At which strain along [11-20] under uniaxial stress does the density of WS2 (P6_3/mmc) reach 7.933 g/cm³, within 0.008 g/cm³? We answer this with calculations using GFN1-xTB in tblite. The runs are limited to -1, 0, +1 and +2 %.

We begin with 0 %. This gives 8.038 g/cm³. Our value is too high. It is known that stretching a crystal usually lowers its density. This points to +1 % as the next setting. With +1 %, the value is 7.983 g/cm³. A straight line through the last two runs reaches the target at about +1.9 %. The nearest available setting is +2 %. It gives 7.934 g/cm³. The run at +2 % gives 7.934 g/cm³. That is close enough to 7.933 g/cm³. We needed three runs in total.